Candidates from 10 crystals of space group R3m are calculated one by one with HSE06@PBE in GPAW until one has a minimum direct gap of 6.129 eV within 0.200 eV. Before the calculations, each structure was relaxed with PBE. The table gives the known mean atomic mass of each candidate.

| candidate | mean atomic mass (u) |
|---|---|
| CaSnO2 | 48 |
| Zn2TeSe | 84 |
| SiGe | 50 |
| Zr2SiGeO8 | 34 |
| Al2AsP | 40 |
| NaLiBrCl | 36 |
| CdPbS2 | 96 |
| BaCdSO | 74 |
| KIO3 | 43 |
| ZrSiC2 | 36 |

Previous results for crystals of space group R3m link a higher mean atomic mass mostly to a smaller minimum direct gap, and the choice is based on this.

NaLiBrCl comes first and gives 5.588 eV. The value falls short of the target, so Zr2SiGeO8, with a lower mean atomic mass of 34 u, comes next and gives 6.248 eV. This crystal matches the target of 6.129 eV within tolerance and is the one sought, found after two runs.